Which strain along [110] under uniaxial stress brings the volume per atom of Fe2TeSe (P4/nmm) to 19.009 Å³, within 0.010 Å³? PBE+D3(BJ) calculations in VASP give the answer. The only available settings are 0, +1, +2 and +3 %.

The first run, at +1 %, gives 18.926 Å³. Because stretching a crystal usually gives it more volume, a value that is too low points to +3 % as the next setting. It gives 19.101 Å³. A straight line through the two latest runs hits the target at about +1.9 %. At +2 %, the nearest available setting, the result is 19.006 Å³. The target, 19.009 Å³, is reached within tolerance, so the search ends here after three runs.